# Biaxial strain in the (0001) plane required for a target density of states near the Fermi level in CoNiO2 (R-3m)

The target is a density of states near the Fermi level of 0.49 states/eV per atom for CoNiO2 (R-3m), within 0.01 states/eV per atom, and the setting to be found is the biaxial strain in the (0001) plane. All runs use PBE in Quantum ESPRESSO. Runs are possible at -3.6, -2.4, -1.2 and 0 % and at no other setting.

Starting at 0 %, the calculation gives 0.66 states/eV per atom. The starting setting sat at the edge of what is available, and the value it produced is too high. That leaves only settings on one side. Running -2.4 % next gives 0.54 states/eV per atom. A linear estimate from the last two runs puts the target at about -3.4 %. We run the nearest available setting, -3.6 %, and get 0.49 states/eV per atom. This meets the tolerance, and no further runs are needed.

For reference, all runs are collected in the following table in the order they were made.

```
strain (%)  DOS within 0.2 eV of the Fermi level (states/eV per atom)
0                                                                0.66
-2.4                                                             0.54
-3.6                                                             0.49
```